### Finding the pressure that gives TaN (P-62m) the wanted lattice parameter a

The question is at which pressure the lattice parameter a of TaN (P-62m) reaches 5.151 Å, within 0.002 Å. I answered it with LDA calculations in Quantum ESPRESSO. The calculations can only be done at 0, 3, 6 and 9 GPa. Any answer has to come from that set.

The first run, at 3 GPa, gives 5.136 Å.

The value so far is too low. Since pressure usually shortens the lattice parameters, the next setting to try is 0 GPa, which gave 5.151 Å. That sits within the tolerance of the target, so no further runs are needed. Total: two runs.